## Finding a crystal with a given mean nearest-neighbour distance among crystals of space group I4mm

Among 12 crystals of space group I4mm, which one has a mean nearest-neighbour distance close to 2.58 Å? We accept anything within 0.03 Å. Each run is a MACE-MPA-0 calculation in MACE 0.3.16.

For each candidate, the mean atomic mass is already known. Here it is:

| candidate | mean atomic mass (u) |
|---|---|
| VWO5 | 45.0 |
| GdAl3Ag | 69.2 |
| LaSmCuO4 | 59.5 |
| ZrTiCu | 67.5 |
| Ba3NbRhO7 | 60.0 |
| SnPbSeO2 | 87.4 |
| SnPb2SeS2 | 112.7 |
| Ba3TaRhO7 | 67.3 |
| LaScNiO4 | 43.8 |
| Ta2VWSi6Ge2 | 75.9 |
| CaYAlO4 | 31.4 |
| HfVCrN3 | 53.9 |

We can lean on earlier results for crystals of space group I4mm. In those, the mean nearest-neighbour distance is mostly larger where the mean atomic mass is higher. So we pick candidates with that in mind. We start with Ba3NbRhO7. The result is 2.21 Å. The result is too low, so the next mean atomic mass should be higher. SnPbSeO2 has 87.4 u. It gives 2.41 Å. The last two results define a straight line. That line reaches the target near a mean atomic mass of 110.7 u. So we take SnPb2SeS2, at 112.7 u, and get 2.94 Å. Here is where the search ends. The results so far, together with the rule we searched by, put the wanted crystal at a mean atomic mass between 87.4 u and 112.7 u. None of the untried candidates falls in that window. The closest we got was SnPbSeO2, at 2.41 Å. That took three runs in total.